**A search among crystals of space group Pm-3m for a chosen volume per atom**

Among 11 crystals of space group Pm-3m, a crystal with a volume per atom of 25.6 Å³, within 0.6 Å³, was sought. Candidates were calculated one after another with PBEsol in SIESTA.

The following table lists the known mean atomic mass of each candidate.

| candidate | mean atomic mass (u) |
|---|---|
| ZrNb3N4 | 53.2 |
| ScSi4Sn3 | 64.2 |
| Ag3IO | 93.3 |
| V4CN3 | 32.2 |
| Ca3SnO | 51.0 |
| Co3InN | 61.1 |
| Mg3SiTe | 45.7 |
| TiNb3N4 | 47.8 |
| Ba3PbO | 127.0 |
| Li3SbTe4 | 81.6 |
| HfNb3N4 | 64.2 |

Among crystals of space group Pm-3m, earlier results had shown that a higher mean atomic mass was mostly accompanied by a larger volume per atom. I used this to choose the next candidate. For the first candidate, Ca3SnO, the calculation gave a volume per atom of 21.8 Å³. As the result lay below the target, ScSi4Sn3 was taken next for its higher mean atomic mass of 64.2 u, and it gave 21.8 Å³. This was too low, so a crystal with a higher mean atomic mass was tried next: Li3SbTe4, with a mean atomic mass of 81.6 u. It gave 25.9 Å³. This was the crystal that had been sought, and the search ended there.